This workflow searches 8 crystals of space group P6/mmm that contain cobalt for a net spin moment per atom of 1.01 μB, accepting results within 0.04 μB. Each candidate is calculated in turn with PBEsol in the unnamed code.

Each candidate's mean nearest-neighbour distance has already been calculated. The values are summarised in the table below.

```
candidate,mean nearest-neighbour distance (Å)
GaCo3Ge2,2.39
VCo6Ge6,2.40
MgGa6Co6,2.46
MnCoGe2,2.42
ThCo5,2.49
LaCo5,2.50
ZnCo,2.43
GdCo5,2.47
```

In earlier results for crystals of space group P6/mmm that contain cobalt, crystals whose mean nearest-neighbour distance is larger mostly have a net spin moment per atom that is larger as well. This trend steers the search.

We begin with VCo6Ge6, which gives 0.09 μB. Since the value is too low, MgGa6Co6 is tried next because of its larger mean nearest-neighbour distance of 2.46 Å. Its result is 0.25 μB. Too low. The next choice is LaCo5, whose mean nearest-neighbour distance of 2.50 Å is larger, and it yields 1.14 μB. Linear estimate for the mean nearest-neighbour distance at the target: about 2.49 Å. Nearest remaining candidate: ThCo5, at 2.49 Å, giving 1.01 μB. That matches the target within the tolerance, and the search stops.